**Finding the strain along [0001] under uniaxial stress that gives Sr3ReH7 (P6_3/mmc) the wanted volume per atom**

This page tracks a search: what strain along [0001] under uniaxial stress brings the volume per atom of Sr3ReH7 (P6_3/mmc) to 15.19 Å³, to within 0.02 Å³? The calculations use MACE-MPA-0 in MACE. The workflow accepts only -3, -1.5, 0, +1.5 and +3 % as settings, so the answer has to come from this list.

The first run, at -3 %, gives 15.15 Å³.

The current value is too low. Physics tells us that stretching a crystal usually gives it more volume. On that basis we pick -1.5 % next and get 15.25 Å³. The search ends without a match. The neighbouring settings -3 % and -1.5 % bracket 15.19 Å³, yet both results miss the tolerance. -3 % comes closest at 15.15 Å³, and linear interpolation between the two puts the target at about -2.4 %.